**Tin vacancies in crystals that contain carbon: locating a crystal with a chosen defect formation energy**

We search 12 tin vacancies in crystals that contain carbon for a defect formation energy of 3.11 eV. The tolerance is 0.20 eV. Candidates are calculated one after the other with MACE-MPA-0 in MACE 0.3.16. Earlier calculations give the outward shift of the neighbours of each candidate:

| candidate | crystal structure | defect | mean outward shift of neighbours (Å) |
|---|---|---|---|
| SnC | P6_3mc | Sn vacancy (site 2 of 2), +0.8% biaxial strain in the (0001) plane, cell of 31 atoms | 0.170 |
| Zr2SnC | P6_3/mmc | Sn vacancy, cell of 31 atoms | 0.001 |
| SiSnC2 | P-4m2 | Sn vacancy, cell of 31 atoms | 0.066 |
| SnGeSiC | P3m1 | Sn vacancy (site 2 of 3), cell of 35 atoms | -0.154 |
| Hf2SnC | P6_3/mmc | Sn vacancy, cell of 31 atoms | -0.001 |
| Ge6SnC | P3m1 | Sn vacancy, cell of 31 atoms | 0.342 |
| Si5SnC6 | P3m1 | Sn vacancy, cell of 47 atoms | -0.127 |
| Si4SnC5 | R3m | Sn vacancy, cell of 39 atoms | -0.108 |
| Ge2Sn5C3 | P3m1 | Sn vacancy (site 5 of 5), cell of 29 atoms | -0.122 |
| Si2SnC3 | P3m1 | Sn vacancy (site 2 of 2), cell of 35 atoms | -0.008 |
| HfSn3C4 | P-43m | Sn vacancy, cell of 31 atoms | 0.432 |
| Si3Ge2Sn2C3 | R3m | Sn vacancy (4-fold site), cell of 29 atoms | 0.286 |

Among tin vacancies in crystals that contain carbon, those with a larger outward shift of the neighbours mostly have a higher defect formation energy, according to earlier results. The search uses this trend. The first candidate is the Sn vacancy in Si4SnC5. Its defect formation energy comes out at 2.75 eV. Since this is too low, a crystal with a larger outward shift of the neighbours is taken next: the Sn vacancy in Si2SnC3, with an outward shift of the neighbours of -0.008 Å, which gives 3.24 eV. The result is close enough to 3.11 eV, so this is the crystal looked for.